## Selecting one of the crystals of space group P3m1 by its maximum zone-centre phonon frequency without LO shift

The question is which of 12 crystals of space group P3m1 has a maximum zone-centre phonon frequency without LO shift of 729.56 cm⁻¹, within 20.00 cm⁻¹. The maximum zone-centre phonon frequency without LO shift was calculated for one candidate at a time, with CHGNet 0.3.0+D3(BJ) in the chgnet package.

The mean atomic mass is already known for all candidates:

```
candidate  mean atomic mass (u)
ZnHgSeS                   94.25
CdZnS2                    60.48
Al4Te2SeS                 59.27
MgZnSeS                   50.18
InAlN2                    42.45
Cd2SeS                    83.96
Al2GaN3                   27.62
YAl2N3                    30.82
GaInP2                    61.62
ScAl2N3                   23.49
ZnCdSe2                   83.93
ZnCdTe2                  108.25
```

For crystals of space group P3m1, previous results indicate that the mean atomic mass and the maximum zone-centre phonon frequency without LO shift tend to move in opposite directions: where the mean atomic mass is higher, the maximum zone-centre phonon frequency without LO shift is mostly lower. This informs the order of candidates.

Starting with MgZnSeS, the result is 306.86 cm⁻¹. Too low, so ScAl2N3 was next, as its mean atomic mass of 23.49 u is lower. The result was 749.97 cm⁻¹. Draw a straight line through the last two points. It reaches the target at a mean atomic mass of roughly 24.72 u. Al2GaN3, at 27.62 u, is the closest match left. It gives 718.00 cm⁻¹. At 718.00 cm⁻¹, Al2GaN3 satisfies the target of 729.56 cm⁻¹, after three runs in total.